Task: determine the biaxial strain in the (001) plane for which the in-plane stress of ZrTiW2Si4 (Pm) equals 4.125 GPa to within 0.400 GPa, using PBE calculations in GPAW. Only -1.5, -0.75, +0.75 and +1.5 % may be used as settings for the runs.

Run 1 at -1.5 %: -4.606 GPa. The value so far is too low. Since more stretching needs more tensile stress, the next setting to try is -0.75 %, which gives -2.305 GPa. A linear estimate from the last two runs puts the target near +1.35 %. We take the closest setting, +1.5 %, and obtain 4.381 GPa. The result agrees with the target of 4.125 GPa within the tolerance, so no further runs are needed.